Among crystals of space group P-3m1 that contain tellurium, a crystal with the wanted formation energy

Out of 11 crystals of space group P-3m1 that contain tellurium, we want the one with a formation energy of -0.669 eV/atom within 0.030 eV/atom. The formation energy comes from optB88-vdW calculations in CP2K, done candidate by candidate.

Earlier calculations give the mean nearest-neighbour distance for each candidate, as listed below.

```
candidate   mean nearest-neighbour distance (Å)
Sc2Ge2Te5                                 2.951
Ba2Bi2Te5                                 3.295
Ga2Ge2Te5                                 2.882
AlAuTe2                                   2.929
GeSn2Te2Se                                3.079
ScAuTe2                                   2.978
Au2Ge2Te5                                 2.947
Pb2Bi2Te5                                 3.130
Al2Ge2Te5                                 2.902
PtSnTe4                                   2.910
Y2Ge2Te5                                  3.026
```

Among crystals of space group P-3m1 that contain tellurium, a larger mean nearest-neighbour distance mostly goes with a lower formation energy, according to earlier results. This tells us where to look first. Our first calculation is for Pb2Bi2Te5: -0.290 eV/atom. Above target, so we go to Ba2Bi2Te5, whose mean nearest-neighbour distance is larger at 3.295 Å. Result: -0.666 eV/atom. That meets the target of -0.669 eV/atom within the tolerance, and the search stops here.